We determine the thickness of a film with (11-20) faces at which the density of states near the Fermi level of NbN (WC type) reaches 0.37 states/eV per atom, within 0.03 states/eV per atom, using PBE calculations in the unnamed code. Calculations are available only at 4.4, 7.4, 10.4 and 13.3 Å.

A first run at 10.4 Å returns 0.47 states/eV per atom. This is above the target, and a single run does not show which way to move, so a second run is made at 4.4 Å. It gives 0.91 states/eV per atom. The last step went the wrong way, so we try 13.3 Å on the other side. This gives 0.39 states/eV per atom. With this, the search for 0.37 states/eV per atom is complete after three runs.